On the dependence of the band gap of Ta2NbAsO10 (Pm) on pressure

This section determines the pressure at which Ta2NbAsO10 (Pm) attains a band gap of 0.203 eV, within 0.020 eV, using PBE calculations carried out in VASP 6.6.1. Calculations are available at 0, 5, 10, 15 and 20 GPa and at no other settings.

We begin at 20 GPa, where the calculation yields 0.499 eV. The first run was placed at one end of the range of settings, and its result came out too high. Only settings on one side are left to try, so the search moves to 15 GPa, which gives 0.389 eV. According to a straight line through the two most recent results, the target lies at about 6.5 GPa. Since the nearest setting available is 5 GPa, the next run is made there and gives 0.212 eV. With this result inside the tolerance, the search stops here, having taken three runs.